Searching crystals that contain gallium for a given minimum direct gap

This search goes through 12 crystals that contain gallium for a minimum direct gap of 1.7 eV, within 0.1 eV. HSE06@PBE calculations in GPAW treat one candidate at a time. Structures had been relaxed with PBEsol before these calculations.

Known mean atomic mass of the candidates:

\begin{tabular}{lr}
\hline
candidate & mean atomic mass (u) \\
\hline
Ga4SiSnO10 (Amm2) & 36.60 \\
GaBiO3 (R-3c) & 65.34 \\
SrHfGa2O6 (R32) & 50.16 \\
YGaO3 (C2/m) & 41.33 \\
GaCdSbS4 (I-4) & 61.73 \\
GaAl3N4 (Pm) & 25.84 \\
AlGaSbP (P3m1) & 62.36 \\
Al3Ga2As3P2 (Cm) & 50.71 \\
Ga3InO6 (R3) & 42.00 \\
Al5GaP6 (Pm) & 32.54 \\
MgGa2GeN4 (I-4) & 36.55 \\
GaAsO4 (P3\_121) & 34.77 \\
\hline
\end{tabular}

The choice is guided by earlier results for crystals that contain gallium: where the mean atomic mass is higher, the minimum direct gap is mostly smaller.

For Ga3InO6, the first candidate, the minimum direct gap comes out as 3.9 eV. Since the value is too high, AlGaSbP is tried next for its higher mean atomic mass of 62.36 u. It gives 0.8 eV. Too low. Next comes Al3Ga2As3P2, with a lower mean atomic mass of 50.71 u. Result: 2.5 eV. That is too high, so the next candidate has a higher mean atomic mass: GaCdSbS4, at 61.73 u. It gives 1.9 eV. After four runs, no match has been found. The results and the guiding rule place the mean atomic mass of the wanted crystal between 61.73 u and 62.36 u, but no untried candidate lies in that interval. The nearest value came from GaCdSbS4: 1.9 eV.